# Finding the pressure that gives SnPb2Se3 (P-3m1) a chosen maximum zone-centre phonon frequency without LO shift

We want to find the pressure at which the maximum zone-centre phonon frequency without LO shift of SnPb2Se3 (P-3m1) reaches 160.18 cm⁻¹, within 0.80 cm⁻¹. To answer this, we run PBE calculations in CP2K 2026.2. Only the following settings can be computed: 0, 1, 2, 3 and 4 GPa.

We start with 0 GPa and obtain 148.58 cm⁻¹. Since the first run sat at an extreme setting and gave too low a value, only one direction is left to search. The next run used 1 GPa. It gave 152.76 cm⁻¹.

A straight line through the last two runs reaches the target at about 2.8 GPa. The nearest setting available is 3 GPa, which gives 160.33 cm⁻¹. Since this falls within the tolerance, the search ends after three runs.